Finding the biaxial strain in the (11-20) plane that gives KNbO3 (R3m) the wanted volume per atom

This entry searches for the biaxial strain in the (11-20) plane at which the volume per atom of KNbO3 (R3m) is 12.50 Å³, allowing 0.03 Å³. PBEsol calculations in the unnamed plane-wave code supply the values. The calculations can be set up at -2, -1, 0, +1 and +2 %, and at no other settings.

The first run, at 0 %, gives 12.84 Å³.

The value so far is too high. Since stretching a crystal usually gives it more volume, the next run moves to -2 %, which gives 12.52 Å³. That is close enough to the target of 12.50 Å³, and the search stops after two runs.